Which of the crystals that contain selenium has the wanted minimum direct gap?

Which of 12 crystals that contain selenium has a minimum direct gap of 3.1 eV, within 0.2 eV? To answer this, we calculate the minimum direct gap with G0W0@PBE in ABINIT, one candidate at a time. The crystal structures were relaxed beforehand with r2SCAN, a different method from the one used for these values. For each candidate we already know the mean atomic mass, as the following table shows.

| candidate | structure | mean atomic mass (u) |
|---|---|---|
| MgSnTeSe | P3m1 | 87.40 |
| CsAu3Se2 | P-3m1 | 146.96 |
| Na2Se | antifluorite | 41.65 |
| Ca2SeS | P-4m2 | 47.80 |
| MgSe | wurtzite | 51.64 |
| BeSe | zinc blende | 43.99 |
| BeSe | wurtzite | 43.99 |
| Sr3SeO2 | P-3m1 | 62.30 |
| Li2Se | antifluorite | 30.95 |
| Ba3SeO2 | P-3m1 | 87.16 |
| HfSnTe2Se2 | C2 | 118.39 |
| MgCdSeS | Pmm2 | 61.94 |

The choice is guided by earlier results for crystals that contain selenium. In these, a higher mean atomic mass mostly comes with a smaller minimum direct gap.

We begin with Li2Se. Its minimum direct gap comes out as 4.9 eV.

This is too high, so a crystal with a higher mean atomic mass comes next: Sr3SeO2, with 62.30 u. It gives 3.2 eV.

Since the result lies within the tolerance of the target, this is the crystal we were searching for.